Locating a crystal with a set minimum direct gap among crystals that contain germanium

Sought: one of 13 crystals that contain germanium with a minimum direct gap of 3.1 eV, within 0.1 eV. Candidates are calculated one at a time with PBE in CP2K.

Earlier calculations provide the volume per atom listed below for each candidate.

```
candidate	volume per atom (Å³)
Si5Ge6Sn (C2)	23.275
GeSnSeS (R3m)	24.604
Zr2SiGeO8 (I-4)	10.501
MgGeP2 (I-42d)	22.830
GeO2 (R32)	19.496
SiGe2 (P3m1)	22.674
ZnAl2GeN4 (Pm)	11.274
Ca6SiGeO2 (Imm2)	21.471
ZnGeO3 (R3c)	10.012
GeO2 (P4_32_12)	15.501
Si11Ge (C2)	20.649
Si3Ge5 (Cm)	22.475
SiGe3 (C2/m)	23.001
```

For crystals that contain germanium, earlier results link a larger volume per atom to a smaller minimum direct gap in most cases. The choice follows this rule.

For MgGeP2, the first candidate, the minimum direct gap is 1.5 eV. The value falls short of the target, so the next candidate has a smaller volume per atom. GeO2 (R32), at 19.496 Å³, gives 3.0 eV. That is close enough to the target, and this crystal is the one looked for.